We determine the pressure at which Al3GaB2N6 (P3m1) attains a density of 3.97 g/cm³ to within 0.01 g/cm³, using r2SCAN in VASP 6.6.1. Calculations are available only at 0, 2.5, 5 and 10 GPa.

A first calculation at 0 GPa returns 3.89 g/cm³. The value obtained so far is too low. It is known that pressure raises the density, so the search moves to 5 GPa and obtains 3.97 g/cm³. The result is close enough to the target of 3.97 g/cm³, so no further runs are needed.